The task is to find the pressure at which CuScO2 (R-3m) has a volume per atom of 12.15 Å³, within 0.04 Å³. Calculations with PET-OMAD-S+D3(BJ), run in UPET, provide the answer. The available runs cover 0, 2.5, 5 and 7.5 GPa and nothing in between.

The search opens at 0 GPa, where the result is 12.27 Å³.

So far the result is too high, and pressure lowers the volume per atom. That points the search toward 5 GPa, where the value becomes 11.87 Å³.

The last two results, joined by a straight line, suggest about 1.5 GPa. At 2.5 GPa, the nearest setting on offer, the value is 12.07 Å³.

Between 0 GPa and 2.5 GPa, neighbours among the available settings, the results bracket the target of 12.15 Å³ without either landing inside the tolerance. 2.5 GPa comes closest, at 12.07 Å³. Linear interpolation places the target at about 1.5 GPa.

Listed below, in order of execution, are the runs that the text has just walked through.

| pressure (GPa) | volume per atom (Å³) |
|---|---|
| 0 | 12.27 |
| 5 | 11.87 |
| 2.5 | 12.07 |